Among 12 crystals of space group Amm2, one with a formation energy of −0.410 eV/atom, within 0.100 eV/atom, was to be found. Candidates were calculated one at a time with PBE in VASP 6.6.1. For each candidate the mean nearest-neighbour distance was known beforehand from earlier calculations, as shown in the following table.

| candidate | mean nearest-neighbour distance (Å) |
|---|---|
| Li4Ru3MoP4 | 2.4355 |
| Zr3Zn4W3 | 2.5391 |
| NaNbO3 | 2.0160 |
| Ta2Au2P3Cl3 | 2.4878 |
| In4Sb3P | 2.7336 |
| KTaO3 | 2.1494 |
| Nb3Ru2C2N3 | 2.1950 |
| FeRuP | 2.2969 |
| Si3Ge4Pb | 2.4623 |
| Ca2HfSnO6 | 2.1136 |
| NbWSi2Ge2 | 2.6843 |
| Ba2TiSnO6 | 2.1446 |

The candidates were chosen with the help of earlier results for crystals of space group Amm2, in which a larger mean nearest-neighbour distance mostly goes together with a higher formation energy.

1. First, NaNbO3 was calculated, with a result of −2.534 eV/atom.
2. To bring the result up, Li4Ru3MoP4 was taken next, as its mean nearest-neighbour distance of 2.4355 Å is larger. It gave −0.615 eV/atom.
3. A straight line through the last two results puts the target at a mean nearest-neighbour distance of about 2.4803 Å. Of the candidates left, Ta2Au2P3Cl3 comes nearest (2.4878 Å), and it gave −0.367 eV/atom.

This agrees with the target of −0.410 eV/atom within the tolerance, and the search was concluded with this crystal. In total, three runs were made.